## Finding the biaxial strain in its plane that gives GeBiSbTe4 (single layer) a target mean nearest-neighbour distance

The question is at which biaxial strain in its plane the mean nearest-neighbour distance of GeBiSbTe4 (single layer) reaches 2.9522 Å, within 0.0010 Å. I answered it with r2SCAN calculations in VASP. Runs are only possible at 0, +1.2, +2.4 and +3.6 %, so I'll stick to those.

I started at +3.6 % and got 2.9763 Å. So far the value is too high. We know that stretching a crystal usually moves its atoms apart, so the next setting I tried was +1.2 %. It gave 2.9631 Å. Linearly, the last two runs point to about −0.8 %. I used 0 %, the nearest available setting, which comes out at 2.9521 Å. This is close enough to 2.9522 Å, so no further runs were needed.